Biaxial strain in the (001) plane as a control on the density of TaNbP2 (Imm2)

At which biaxial strain in the (001) plane would the density of TaNbP2 (Imm2) come to 8.857 g/cm³, within 0.007 g/cm³? We answered this with PBEsol runs in VASP. The search was limited to the settings for which runs were possible, namely 0, +0.5, +1 and +1.5 %.

The first run, at 0 %, gave 8.989 g/cm³.
+0.5 % came next and gave 8.948 g/cm³. It was chosen because the value had been too high and stretching a crystal usually lowers its density.
From a straight line through the last two points, the target lay at about +1.61 %. The run at +1.5 %, the nearest setting, gave 8.859 g/cm³.
The value was within the tolerance, which ended the search.